Which of 10 crystals that contain oxygen has a maximum zone-centre phonon frequency without LO shift of 790 cm⁻¹, within 10 cm⁻¹, is determined by calculating the maximum zone-centre phonon frequency without LO shift for one candidate at a time with PBE in VASP. Values of mean nearest-neighbour distance from earlier calculations are available for all candidates. They are given below.

```
candidate           mean nearest-neighbour distance (Å)
KLaSn2O6 (Fm-3m)                                 2.2194
ScTaGe2O6 (Fm-3m)                                2.1598
Mg3ZnO4 (C2/m)                                   2.1259
LiAlW2O8 (P2)                                    1.8740
Li3PO4 (Pmn2_1)                                  1.7041
YAlO3 (Pnma)                                     1.9894
BaSrHf2O6 (I-42m)                                2.2251
TiSiO4 (F-43m)                                   1.6623
CO2 (P6_222)                                     1.3984
RbLaTi2O6 (P4/mmm)                               2.1300
```

For crystals that contain oxygen, earlier results indicate that the maximum zone-centre phonon frequency without LO shift is mostly lower where the mean nearest-neighbour distance is larger. Candidates are chosen accordingly. The maximum zone-centre phonon frequency without LO shift of BaSrHf2O6, taken first, comes out as 777 cm⁻¹. As the last value lies below the target, ScTaGe2O6, with a smaller mean nearest-neighbour distance of 2.1598 Å, follows. It yields 881 cm⁻¹. From a straight line through the two most recent points, a mean nearest-neighbour distance of about 2.2169 Å is expected to meet the target. Among those left, KLaSn2O6 (2.2194 Å) is nearest, and its result is 785 cm⁻¹. This is the crystal that was looked for. The search is concluded after three runs.